Which of 11 crystals of space group R3m that contain oxygen has a band gap of 3.344 eV, within 0.200 eV? The band gap is calculated with G0W0@PBE in VASP, one candidate at a time. Before the property calculations, each structure was relaxed with PBE. The candidates and their known mean atomic mass:

| candidate | mean atomic mass (u) |
|---|---|
| RbBrO3 | 43 |
| Cu3AgSO | 58 |
| CaSnO2 | 48 |
| MgTiO3 | 24 |
| In2O3 | 56 |
| ZrHfPb2O6 | 78 |
| Cu3AuSO | 73 |
| AlInO3 | 38 |
| KBrO3 | 33 |
| BaTiO3 | 47 |
| Al2O3 | 20 |

Guide for the choice: in earlier results for crystals of space group R3m that contain oxygen, the band gap was mostly smaller where the mean atomic mass was higher.

Starting with AlInO3, the band gap comes out at 3.667 eV. The result is above the target. We move to a higher mean atomic mass and take RbBrO3 (43 u), which gives 6.764 eV. With RbBrO3 the result moved the wrong way, which shows that the mean atomic mass does not account for everything. Since that is too high, ZrHfPb2O6, with a higher mean atomic mass of 78 u, is next. Result: 3.441 eV. The crystal fits the target 3.344 eV. The search is finished.